The runs below search 10 crystals that contain manganese for one whose degree of spin polarisation near the Fermi level is 44 %, allowing 2 % either way. Each run covers one candidate and uses MS2 in VASP. The calculations use structures that had first been relaxed with PBE. Below, the candidates are listed with their mean atomic mass, which did not need to be calculated for the search.

| candidate | mean atomic mass (u) |
|---|---|
| Mn3FeP4 (Pm) | 43.1 |
| MnNiGeSn (F-43m) | 76.2 |
| MnFe2 (Cmmm) | 55.5 |
| MnIr3N (Pm-3m) | 129.1 |
| MnAlNiSn (F-43m) | 64.8 |
| MnMoN2 (P-6m2) | 44.7 |
| MnCoB2 (Pmn2_1) | 33.9 |
| Mn2PbSb (P-6m2) | 109.7 |
| Mn6GeSn (P4/mmm) | 65.1 |
| Mn6GePb (P4/mmm) | 76.2 |

Among crystals that contain manganese, earlier results suggest that the degree of spin polarisation near the Fermi level mostly falls as the mean atomic mass rises. The search uses this to choose the next candidate. Mn2PbSb is calculated first, with a result of 2 %. To bring the result up, the search picks a crystal with a lower mean atomic mass: MnFe2 (55.5 u). It gives 32 %. The last result is too low, so a crystal with a lower mean atomic mass is next: MnCoB2, whose mean atomic mass is 33.9 u. It gives 42 %. This is the crystal that was looked for, found after three runs.